Matching an electronic permittivity within crystals that contain potassium

Among 11 crystals that contain potassium, one with an electronic permittivity of 2.361 (tolerance 0.100) is wanted. Candidates are calculated singly with r2SCAN+D3(BJ)-ATM in the unnamed plane-wave code. Previous calculations provide the band gap of every candidate, as listed below.

| candidate | structure | band gap (eV) |
|---|---|---|
| K5CuSb2 | R-3m | 1.382 |
| KLiNb2O6 | R3m | 2.991 |
| K2Al2Sb2O7 | P-3m1 | 3.816 |
| KLaZnH6 | P3m1 | 1.929 |
| K3TaO8 | I-42m | 3.980 |
| KNaNb2O6 | R3m | 2.733 |
| KClO3 | R3m | 5.465 |
| KBrO3 | R3m | 4.119 |
| KF | rock salt | 6.989 |
| CsKNb2O6 | R3m | 3.172 |
| RbKNb2O6 | R3m | 2.836 |

Earlier results for crystals that contain potassium show that those with a larger band gap mostly have a lower electronic permittivity. This guides the choice of the next candidate.

For KLaZnH6, the first candidate, the calculated electronic permittivity is 5.954. Since the value is too high, we choose KClO3, whose band gap is larger at 5.465 eV. The result is 2.413. This is the crystal the search was looking for.